Step by step: screening crystals of two elements for their volume per atom

Our question: among 8 crystals of two elements, which one has a volume per atom of 26.5 Å³, to within 0.7 Å³? Each candidate is calculated separately with PBE+D4 in VASP 6.6.1.

Before starting, it helps to list what we already know: the mean atomic mass of every candidate.

| candidate | structure | mean atomic mass (u) |
|---|---|---|
| CuCl2 | C2/m | 44.82 |
| Sb2Te3 | R-3m | 125.26 |
| SiO2 | P3_221 | 20.03 |
| Bi2Se3 | R-3m | 130.97 |
| CdSe | wurtzite | 95.69 |
| InSb | wurtzite | 118.29 |
| CdO | rock salt | 64.20 |
| AlSb | Pa-3 | 74.37 |

Earlier results for crystals of two elements show that those with a higher mean atomic mass mostly have a larger volume per atom. We can use this to guide our choice.

1. Our first calculation is for SiO2, with a result of 12.6 Å³.
2. Too low. The next candidate should have a higher mean atomic mass, so we take CdSe, at 95.69 u, and get 28.7 Å³.
3. If the mean atomic mass and the result were linked by a straight line, the target would sit at about 85.35 u. We choose AlSb, whose mean atomic mass of 74.37 u is closest, and get 26.4 Å³.

This is within the tolerance of the target, so this crystal is the one we were looking for.